Minimum direct gap of crystals of three elements: search for a set value

Question: which of the 13 crystals of three elements has a minimum direct gap of 1.6 eV, within 0.2 eV? The minimum direct gap is calculated with HSE06@PBE in GPAW, one candidate at a time. Structural relaxation was done separately, with PBE. Candidates and their known mean atomic mass:

<table>
<tr><th>candidate</th><th>structure</th><th>mean atomic mass (u)</th></tr>
<tr><td>TaTlO4</td><td>Cmc2_1</td><td>75</td></tr>
<tr><td>Si3SnO8</td><td>P2/m</td><td>28</td></tr>
<tr><td>Ga3NO3</td><td>R-3m</td><td>39</td></tr>
<tr><td>Mg3ZnO4</td><td>Cm</td><td>25</td></tr>
<tr><td>Mg4ZnS5</td><td>C2/m</td><td>32</td></tr>
<tr><td>KMgF3</td><td>cubic perovskite</td><td>24</td></tr>
<tr><td>MgZn3O4</td><td>Amm2</td><td>36</td></tr>
<tr><td>MgCd2O3</td><td>P-3m1</td><td>50</td></tr>
<tr><td>ZnIn2Se4</td><td>I-4</td><td>87</td></tr>
<tr><td>CaSeO3</td><td>Pnma</td><td>33</td></tr>
<tr><td>NaLiBr2</td><td>P4/mmm</td><td>47</td></tr>
<tr><td>PbAs2S4</td><td>Pnma</td><td>69</td></tr>
<tr><td>Si5P6O25</td><td>R-3</td><td>20</td></tr>
</table>

Trend for crystals of three elements from earlier results: higher mean atomic mass, mostly smaller minimum direct gap. The candidates are chosen accordingly.

For NaLiBr2, the first candidate, the minimum direct gap is 4.3 eV.

Since the last result is too high, the next candidate has a higher mean atomic mass: TaTlO4, at 75 u, giving 2.1 eV.

A straight line through the last two results puts the target at a mean atomic mass of about 81 u. Nearest among those left: ZnIn2Se4 (87 u), which gives 1.7 eV.

The result matches the target 1.6 eV, so this is the crystal looked for. The search stops after three runs.